Reaching a chosen mean nearest-neighbour distance in BaCaHf2O6 (P4/mmm) by adjusting the pressure

This work finds, by PBEsol calculations with ABINIT 10.8.3, the pressure for which the mean nearest-neighbour distance of BaCaHf2O6 (P4/mmm) equals 2.211 Å to within 0.002 Å. Runs are available at 0, 3, 6 and 9 GPa and at no intermediate values.

The first run, at 0 GPa, gives 2.223 Å.

At this stage the result is too high. It is known that pressure usually brings the atoms closer together. The search therefore moves to 6 GPa, which yields 2.199 Å.

Next comes 3 GPa, the setting closest to the linear estimate of about 3.0 GPa. It gives 2.211 Å.

Since this matches the target of 2.211 Å within the tolerance, no further runs are needed.

The complete sequence of calculations is summarized in the following table, in order of execution.

| pressure (GPa) | mean nearest-neighbour distance (Å) |
|---|---|
| 0 | 2.223 |
| 6 | 2.199 |
| 3 | 2.211 |